The task is to find the biaxial strain in the (010) plane at which LaScSi2O7 (C2) has an effective electron mass of 2.261 mₑ, within 0.010 mₑ, using PBEsol in SIESTA 5.4.2. Relaxation of the structures was done separately, with r2SCAN. The choice is limited to 0, +0.8, +1.6 and +2.4 %, since runs are possible only there.

The search starts at 0 %, which gives 2.056 mₑ. Too low at the end of the range: the first run leaves only one side to search. Running +0.8 % next gives 2.165 mₑ. The last two runs, joined by a straight line, point to about +1.50 %. At +1.6 %, the nearest available setting, the value is 2.190 mₑ. Since the last step fell short, the search moves on to +2.4 %, which gives 2.268 mₑ. That is close enough to 2.261 mₑ. The search needed four runs in all.